**Which of the crystals of space group Pmm2 has the wanted maximum zone-centre phonon frequency without LO shift**

Goal: find, among 10 crystals of space group Pmm2, a crystal whose maximum zone-centre phonon frequency without LO shift is 281.5 cm⁻¹ within 8.0 cm⁻¹. Calculations use PBEsol in GPAW 26.7.0, one candidate at a time.

The table below collects the mean nearest-neighbour distance of each candidate, known from previous calculations.

```
candidate,mean nearest-neighbour distance (Å)
SrCdAsI,2.8184
SrCdAsBr,2.8250
ZnCdSeS,2.4171
SrCdAsCl,2.8665
LiScTeS,2.5012
Zn3HgTe2Se2,2.5342
Ge7Pb,2.4963
SrPbPBr,2.8085
Si4Ge3Sn,2.4283
CaTi2PbO6,1.9639
```

Guiding the choice: in earlier results for crystals of space group Pmm2, those with a larger mean nearest-neighbour distance mostly had a lower maximum zone-centre phonon frequency without LO shift.

A first calculation on Si4Ge3Sn returns 400.2 cm⁻¹. With the value too high, Zn3HgTe2Se2 comes next for its larger mean nearest-neighbour distance of 2.5342 Å, and it gives 211.4 cm⁻¹. The two most recent results, joined by a straight line, point to a mean nearest-neighbour distance of roughly 2.4949 Å. Ge7Pb, with 2.4963 Å, is the nearest remaining candidate, and its calculation gave 278.8 cm⁻¹. That matches the target within tolerance, and the search ends with this crystal.